# Finding the share of Te replaced by S that gives WMoTe4 (single layer) a chosen lattice parameter b

This section searches for the share of Te replaced by S that gives WMoTe4 (single layer) a lattice parameter b of 5.758 Å, within 0.030 Å, using PET-OMat-S in UPET 0.3.1. The workflow can run calculations only at 0, 25, 50, 75 and 100 %.

At 25 %, the first calculation gives 6.335 Å.

The result lies above the target. A second run at 0 % is needed to find the direction, and it gives 6.339 Å.

That moved us away from the target. We turn around and try 50 %, which gives 6.311 Å.

That step helped but did not reach the target. A run further on, at 100 %, gives 5.740 Å.

With that, the target is reached within the tolerance and the workflow stops.

The table below lists every run described above, in the order in which it was made.

| share replaced (%) | b (Å) |
|---|---|
| 25 | 6.335 |
| 0 | 6.339 |
| 50 | 6.311 |
| 100 | 5.740 |